Among 12 crystals of space group I4/mmm that contain boron, we search for one whose mean nearest-neighbour distance equals 2.4289 Å to within 0.0200 Å. Each candidate is calculated in turn with PET-OMat-S in UPET. The known mean atomic mass of each candidate is shown below.

| candidate | mean atomic mass (u) |
|---|---|
| CeNi2B2C | 48.52 |
| Pt5B | 164.37 |
| Ni5B | 50.71 |
| BaPt2B2 | 109.82 |
| BaZn2B2 | 57.94 |
| TbNi2B2C | 51.66 |
| Li2YB2C | 22.74 |
| LaYB8C4 | 25.88 |
| Pt4BC | 133.86 |
| YNi2B2C | 39.99 |
| Pd5B | 90.48 |
| YFe2B2 | 44.44 |

For crystals of space group I4/mmm that contain boron, earlier results indicate that the mean nearest-neighbour distance is mostly larger where the mean atomic mass is higher. This relation helps in choosing which candidate to try.

Starting with Ni5B, we obtain a mean nearest-neighbour distance of 2.0743 Å. Being below the target, this result leads us to BaPt2B2, which has a higher mean atomic mass of 109.82 u. The calculation returns 2.4356 Å. The search thus ends with this crystal, which matches the target of 2.4289 Å within the tolerance. In total it took two runs.